The task is to find, among 14 crystals that contain gallium, one with a Young's modulus of 141 GPa within 9 GPa. Candidates are calculated one by one with PET-MAD-S 1.6 in UPET 0.3.1. Earlier calculations give the mean nearest-neighbour distance of each candidate:

| candidate | structure | mean nearest-neighbour distance (Å) |
|---|---|---|
| YSc2Ga2N5 | R-3m | 2.213 |
| GaBSbAs | R3m | 2.220 |
| Mg3GaAs | Pm-3m | 2.701 |
| AlGa4InN6 | Cm | 1.941 |
| Al3GaSb2As2 | Pm | 2.528 |
| Cs2LiGaI6 | P4/mmm | 3.060 |
| GaAlAs2 | Pmn2_1 | 2.455 |
| Ga2InAsP2 | Imm2 | 2.423 |
| Ga3Te4 | Fd-3m | 2.736 |
| AlGa3Bi2As2 | P3m1 | 2.539 |
| AlGa2As3 | P3m1 | 2.454 |
| ScAl2GaN4 | R3m | 2.082 |
| GaB2P3 | I-4m2 | 2.055 |
| Ga2InSb3As2P4 | P1 | 2.490 |

For crystals that contain gallium, earlier results link a larger mean nearest-neighbour distance to a lower Young's modulus in most cases. The choice of the next candidate follows this trend.

Starting with AlGa4InN6, the result is 253 GPa. Too high, so the search moves to a larger mean nearest-neighbour distance. The choice is GaBSbAs, with 2.220 Å, which gives 141 GPa. Its result meets the target of 141 GPa within the tolerance, and the search among the crystals ends.